Goal: an electron affinity of 2.51 eV, within 0.06 eV, among 9 films that contain chlorine. One candidate per run, calculated with r2SCAN in the unnamed code. Earlier calculations give the band gap of each candidate:

| candidate | crystal structure | film | band gap (eV) |
|---|---|---|---|
| CaClF(11-20) | P6_3/mmc | 3.9 Å | 6.164 |
| Li2ClF(11-20) | P3m1 | 7.1 Å | 6.384 |
| Na3Ag2Cl5(010) | Immm | 5.5 Å | 2.951 |
| LiCuBrCl(11-20) | P3m1 | 7.8 Å | 2.779 |
| Rb3B3H8Cl4(001) | – | 10 Å, Cl at the surface | 1.677 |
| BaSrBiCl(110) | P4/mmm | 9.9 Å | 0.753 |
| SrCl2(100) | Pnnm | 9.9 Å | 5.740 |
| Zn6As3BrCl2(10-10) | P31m | 18.5 Å | 0.662 |
| NaLiCl2(11-20) | R-3m | 9.4 Å | 5.448 |

Within films that contain chlorine, candidates with a larger band gap have mostly shown a smaller electron affinity in earlier results, which directs the selection.

First, NaLiCl2(11-20) is calculated. Its electron affinity is 1.24 eV. This is too low, so the next candidate has a smaller band gap: Rb3B3H8Cl4(001), with 1.677 eV. It gives 2.33 eV. The last two results give a linear estimate of about 1.054 eV for the band gap, so BaSrBiCl(110), at 0.753 eV, is next. It gives 2.50 eV. This crystal is the match, found after three runs.